The task is to find the share of As replaced by Sb for which the volume per atom of GaAs (zinc blende) equals 27.20 Å³, allowing 0.30 Å³. Runs are done with PBE in SIESTA. The available settings are 0, 25, 50, 75 and 100 %. No runs are possible between or beyond them.

At 0 % the result is 24.13 Å³. A value below the target at the end of the range leaves only one direction open. The run with 50 % comes next and gives 27.26 Å³.

This is close enough to 27.20 Å³, so the search ends here, after two runs. By interpolation between the runs, the setting for exactly 27.20 Å³ is about 49.0 %.